This search covers 12 crystals of 5 elements, and the aim is a volume per atom of 18.00 Å³ within 0.70 Å³. Candidates are calculated one by one with rVV10 in the unnamed code.

The following table gives the mean atomic mass of each candidate, which is already known.

```
candidate,mean atomic mass (u)
LuNbSiGeO8 (I-4m2),41.4
Sn3Pb3Te3SeS2 (Cm),125.3
Au2C2SN2O (Pm),61.8
H3C8NOF2 (P2_1/c),11.1
HgH3CSO3 (C2/c),32.9
P2H2C9S2Cl2 (P-1),18.1
AlGa2Tl3Se3S3 (Cm),92.7
H15C7N2ClO4 (P1),7.8
Ta2Nb2Te3Se2S3 (P3m1),98.7
CuH12C4N20F2 (P4nc),11.3
BaSrZrSnO6 (F-43m),53.1
Ta2W2TeSe4S3 (P3m1),105.8
```

For crystals of 5 elements, earlier results point to a link: a higher mean atomic mass usually comes with a larger volume per atom. The search uses this as a guide. A first calculation, for Ta2Nb2Te3Se2S3, yields a volume per atom of 23.69 Å³. The value lies above the target, so the search turns to a lower mean atomic mass and takes BaSrZrSnO6, at 53.1 u. This gives 14.60 Å³. Linear estimation from the last two results suggests a mean atomic mass of about 70.2 u. With 61.8 u, Au2C2SN2O is the nearest candidate left. It yields 18.11 Å³. Thus the crystal being looked for is found after three runs.